We look for the biaxial strain in the (010) plane that brings the volume per atom of Ta2WMoS8 (Pmm2) to 17.624 Å³, to within 0.060 Å³, with PBE+D3(BJ) calculations run in VASP. You can run the calculation at -3, -2, -1 and 0 %, but at no other setting.

The first run, at 0 %, gives 18.091 Å³.

The current result is too high. Because stretching a crystal usually gives it more volume, the step goes to -2 %. It gives 17.432 Å³.

A linear estimate based on the last two runs gives about -1.4 %. The closest setting available is -1 %, with 17.754 Å³.

Between the neighbouring settings -2 % and -1 % the result passes 17.624 Å³, yet both miss the tolerance. The nearer is -1 % at 17.754 Å³, and interpolating between them gives roughly -1.4 %.

Below are the runs described above, in order of execution.

| strain (%) | volume per atom (Å³) |
|---|---|
| 0 | 18.091 |
| -2 | 17.432 |
| -1 | 17.754 |